# Adjustment of strain along [100] under uniaxial stress for a prescribed volume per atom of Mg2CrMoO8 (Amm2)

At which strain along [100] under uniaxial stress does the volume per atom of Mg2CrMoO8 (Amm2) reach 12.54 Å³, within 0.01 Å³? This is determined by calculations with PBEsol in GPAW. No settings other than -2.25, -1.5, -0.75 and 0 % were considered in the calculations.

The first run, at 0 %, gives 12.60 Å³. The next run used −1.5 %, which gave 12.47 Å³. This setting was chosen on the side indicated by physics, since stretching a crystal usually gives it more volume and the preceding value was too high. A linear estimate through the last two results gives about −0.69 %. The closest available setting, −0.75 %, is used next and yields 12.54 Å³. This value lies within the tolerance, so the search was concluded after three runs.